Which of these 11 crystals of space group P4/mmm has a bulk modulus of 148 GPa, within 5 GPa? We calculate the bulk modulus one candidate at a time, using PBE in CP2K. Earlier runs already give the volume per atom for all candidates. See the table.

| candidate | volume per atom (Å³) |
|---|---|
| BaZrSeO2 | 20.27 |
| LaSc2S4Cl | 28.85 |
| YAlIn2 | 23.34 |
| ZrSnPb2O6 | 14.55 |
| YSc2InN4 | 12.86 |
| LaSc2S4I | 30.97 |
| ZrTiC2 | 11.80 |
| Sr2NbSbO6 | 15.03 |
| In2TeSe | 28.77 |
| Y2GaAg | 23.61 |
| LaSc2S4Br | 29.72 |

For crystals of space group P4/mmm, earlier results show a trend: those with a larger volume per atom mostly have a lower bulk modulus. The search uses this. First candidate: Sr2NbSbO6. Its bulk modulus is 117 GPa. Below target. Next candidate: ZrTiC2, whose volume per atom is smaller at 11.80 Å³. Result: 230 GPa. A straight line through the last two results puts the target at a volume per atom of about 14.14 Å³. Of those left, ZrSnPb2O6 comes nearest (14.55 Å³). It gives 146 GPa. That matches the target of 148 GPa. This is the crystal sought.